Which of 8 crystals of space group P4/mmm has an effective electron mass of 0.10 mₑ, within 0.01 mₑ? The effective electron mass is calculated with WC in FLEUR MaX-R8.1, one candidate at a time. Prior to these calculations, the structures were relaxed with r2SCAN.

Values of band gap for all candidates are available from previous calculations:

| candidate | band gap (eV) |
|---|---|
| ScH2F | 2.1 |
| Mg2ZrTiO6 | 0.7 |
| SrCa2AsBr3 | 1.3 |
| BaCaF4 | 6.3 |
| CsKF2 | 5.1 |
| ScInN2 | 0.4 |
| Cs2IBr | 3.6 |
| TiSnPb2O6 | 2.3 |

Among crystals of space group P4/mmm, those with a larger band gap have mostly had a larger effective electron mass in earlier results, and the search uses this as a guide.

The search starts with BaCaF4, which gives 0.62 mₑ. Since the value exceeds the target, a crystal with a smaller band gap is chosen next. This is TiSnPb2O6, at 2.3 eV, which gives 0.29 mₑ. Too high. Moving to a smaller band gap, the next candidate is Mg2ZrTiO6 (0.7 eV), with a result of 0.28 mₑ. The value lies above the target, so ScInN2, whose band gap is smaller at 0.4 eV, is calculated next. It gives 0.10 mₑ. The result agrees with the target of 0.10 mₑ within the tolerance. The search ends with this crystal.